The question is at which biaxial strain in the (11-20) plane the mean nearest-neighbour distance of ScAl2InO6 (R3) reaches 1.9267 Å, within 0.0010 Å. I answer it with PBEsol calculations in the unnamed plane-wave code. I can run the calculation at -2, -1, 0, +1 and +2 % and at no other setting.

A first calculation at 0 % yields 1.9235 Å.

It is known that stretching a crystal usually moves its atoms apart. The value I have is too low, so I stepped to +2 % on the appropriate side and obtained 1.9296 Å.

The straight line through the last two results meets the target at about +1.0 %. At +1 %, the closest setting, the result is 1.9266 Å.

This is close enough to the target of 1.9267 Å, and the search ends after three runs.